For Ca2ZnO3 (Immm), the density depends on biaxial strain in the (001) plane. Which value gives 4.191 g/cm³, within 0.010 g/cm³? PBEsol calculations in CP2K 2026.2 decide. Each run must use one of the listed settings. These are 0, +1.2, +2.4 and +3.6 %.

The first run, at +1.2 %, gives 4.262 g/cm³.

Here the result is too high. It is known that stretching a crystal usually lowers its density. Following this, we try +3.6 %. It yields 4.119 g/cm³.

The linear estimate from the last two runs is +2.4 %. Nearest to that is +2.4 %, which gives 4.191 g/cm³.

The result matches 4.191 g/cm³ within the tolerance. We stop here.